## Finding a target density for TlPbI2Br (Pmmm) by varying the pressure

Our question is simple to state: what pressure brings the density of TlPbI2Br (Pmmm) to 5.91 g/cm³, to within 0.03 g/cm³? Calculations with r2SCAN in GPAW 26.7.0 will tell us. Runs are available at 0, 0.5, 1, 1.5 and 2 GPa and at no other settings.

The first run, at 2 GPa, gives 6.33 g/cm³.

The result is too high, and pressure raises the density. Following that, we choose 1.5 GPa for the next run and obtain 6.20 g/cm³.

The straight line through our last two points crosses the target near 0.38 GPa. Running at 0.5 GPa, the closest setting, gives 5.92 g/cm³.

We are now close enough to the target of 5.91 g/cm³, and the search is complete after three runs.